**Finding the strain along [001] under uniaxial stress that gives Mg2C (antifluorite) a chosen minimum direct gap**

This section determines the strain along [001] under uniaxial stress that brings the minimum direct gap of Mg2C (antifluorite) to 1.60 eV within 0.01 eV. The calculations use LDA in FLEUR MaX-R8.1. All structures enter these calculations after a prior relaxation with PBEsol. The calculations cover only the settings -3.6, -2.4, -1.2 and 0 %.

A first calculation at 0 % returns 1.56 eV. With the first run at the outermost setting and its value too low, all remaining settings lie on a single side. The calculation therefore continues with -1.2 %, which yields 1.60 eV. The result is close enough to the target of 1.60 eV, so no further run is needed.